The task is to find the shear strain between [0001] and [1-100] at which the Fermi velocity of FeCoNi (P3m1) reaches 3.192 ×10⁵ m/s, within 0.010 ×10⁵ m/s. r2SCAN calculations in the unnamed code provide the answer. We relax all structures with PBE before these calculations. We can run calculations only at 0, +1.2, +2.4 and +3.6 %.

At 0 %, the first run yields 3.070 ×10⁵ m/s. The search opens at the extreme end of the range, and the result there is too low. That leaves settings on one side only. We run +2.4 % next and obtain 3.196 ×10⁵ m/s. This is close enough to 3.192 ×10⁵ m/s to meet the tolerance, so no further runs follow. Interpolating between the runs, exactly 3.192 ×10⁵ m/s would occur at about +2.32 %.